We look for the biaxial strain in the (0001) plane that gives TiMnO3 (R3c) a band gap of 1.38 eV, within 0.01 eV. Each run is an r2SCAN calculation in GPAW. Runs were possible at a fixed set of settings only. These were -2.4, -1.6, -0.8 and 0 %.

A first calculation at 0 % gives 1.51 eV. A value that is too high at an end of the range leaves just one direction to go. So the search moves to -1.6 %. This run gives 1.38 eV. The target is reached, and the search ends after two runs.